**Target effective electron mass within crystals that contain tin**

The question is which of 13 crystals that contain tin reaches an effective electron mass of 0.51 mₑ, within 0.03 mₑ. Candidates are calculated one after another using LDA in VASP. Band gap of each candidate, from earlier calculations:

| candidate | band gap (eV) |
|---|---|
| SiSnCO6 (P2) | 2.53 |
| ZrHf2Si2SnO12 (C2) | 3.77 |
| SiGeSn2O8 (I-4) | 1.87 |
| GeSnS4 (P3m1) | 0.31 |
| SnSiO4 (Pc) | 2.67 |
| La2SnPbO6 (R3) | 2.55 |
| Ba4Zr3SnO12 (Im-3m) | 3.69 |
| SrSnO3 (P4/mbm) | 1.94 |
| SrTiSnPbO6 (I-4) | 2.79 |
| SnSiO4 (I-4m2) | 2.12 |
| K2SnAs2S6 (P-3) | 1.26 |
| HfGeSn2O8 (P-1) | 2.06 |
| Cd4SnSeS4 (I-4m2) | 0.52 |

Earlier results for crystals that contain tin show that those with a larger band gap mostly have a larger effective electron mass. This guides the choice. Starting with Ba4Zr3SnO12: 0.62 mₑ. The value lies above the target. A smaller band gap is called for, and SrTiSnPbO6, at 2.79 eV, gives 0.62 mₑ. Since the value is too high, La2SnPbO6 is tried next for its smaller band gap of 2.55 eV. It gives 1.68 mₑ. Contrary to the rule of thumb, La2SnPbO6 moved away from the target, so the band gap is not all that matters. The search continues. Since the value is too high, GeSnS4 is tried next for its smaller band gap of 0.31 eV. It gives 0.32 mₑ. A linear estimate from the last two results points to a band gap near 0.62 eV. The closest remaining candidate is Cd4SnSeS4, at 0.52 eV, which gives 0.17 mₑ. Cd4SnSeS4 breaks the rule of thumb: its result lies further from the target. The band gap does not settle everything, and the search continues. To raise the result, the next crystal has a larger band gap: K2SnAs2S6, at 1.26 eV. Its calculation gives 0.49 mₑ. The search ends here, with this crystal as the answer.